## How I found the biaxial strain in its plane for a chosen effective hole mass in Sb4Se3S3 (single layer)

To find the biaxial strain in its plane that brings the effective hole mass of Sb4Se3S3 (single layer) to 0.434 mₑ (within 0.010 mₑ), I ran a series of SCAN calculations in VASP. I took the crystal structures from an earlier relaxation with r2SCAN and did not relax them again. Keep in mind that I can only compute at 0, +1, +2 and +4 %.

My first run was at +2 %, which gives 0.414 mₑ. This is below the target, but one run isn't enough to know where to go, so the second run was at +4 %, giving 0.467 mₑ. The target of 0.434 mₑ lies between the results for +2 % and +4 %, which are neighbouring settings, but neither result is within the tolerance. The closer one is +2 %, with 0.414 mₑ. A straight line between the two results reaches the target at about +2.8 %.